The task for Al2SbAs (R3m) is to find the share of As replaced by P that brings its lattice parameter a to 7.32 Å, within 0.01 Å, using PET-OMat-S calculations in UPET 0.3.1. Of all possible settings, only 0, 33.3, 66.7 and 100 % can be used in a run.

First run at 66.7 %: 7.22 Å.

That is too low, and one run does not show which way to move, so a second run goes at 33.3 %. It gives 7.27 Å.

Not far enough yet. Continuing to 0 % yields 7.32 Å.

This meets the tolerance. Search finished.